Among 12 crystals of four elements, I look for an effective hole mass of 0.6 mₑ within 0.1 mₑ. Each candidate is calculated in turn with r2SCAN in the unnamed plane-wave code. The minimum direct gap of each candidate is known from earlier calculations and is listed in the table below.

```
candidate,structure,minimum direct gap (eV)
Al3In5As4P4,Cm,1.14
ZrHf2SnO8,R3m,3.61
ZnSnAsP,Cc,0.76
AlGa2SbP2,Imm2,1.08
AlGa2In3Sb6,Cm,0.31
Cd5Te2Se2S,R3m,0.52
MgCd4Te4Se,R3m,1.03
ZnCd5SeS5,P31m,1.58
Y2CuPSe2,I-4m2,1.39
AlGa2In3As6,P3m1,0.35
LuYV2O8,I-4,3.06
ZnCd3Hg2Te6,P3m1,0.50
```

Earlier results for crystals of four elements show that those with a larger minimum direct gap mostly have a larger effective hole mass. I use this trend to guide the choice of the next candidate.

1. For the first candidate, MgCd4Te4Se, the calculation gives 0.3 mₑ.
2. With the result below the target, I move to ZnCd5SeS5, whose minimum direct gap of 1.58 eV is larger. The calculation gives 0.4 mₑ.
3. A straight line through the last two results puts the target at a minimum direct gap of about 2.68 eV. Of the remaining candidates, LuYV2O8 (3.06 eV) comes closest and gives 2.2 mₑ.

I stopped the search once no untried candidate remained with minimum direct gap between 1.58 eV and 3.06 eV, the range implied by my results and by the search rule. In total I made three runs. The closest I came was ZnCd5SeS5's 0.4 mₑ.